For ZnCdSeS (P3m1), the minimum direct gap depends on the strain along [0001] under uniaxial stress. The aim is to find the setting that gives 0.505 eV within a tolerance of 0.010 eV, and PBEsol calculations in VASP are used for this. The settings at which a calculation may be performed are restricted to 0, +1.2, +2.4 and +3.6 %.

A first run is made at 0 %, and a value of 0.575 eV is obtained.
A result that is too high was obtained at the extreme setting used first. Hence only the settings on the remaining side need be considered. With +1.2 %, the value 0.509 eV is found.
This is within the tolerance, and the search is ended.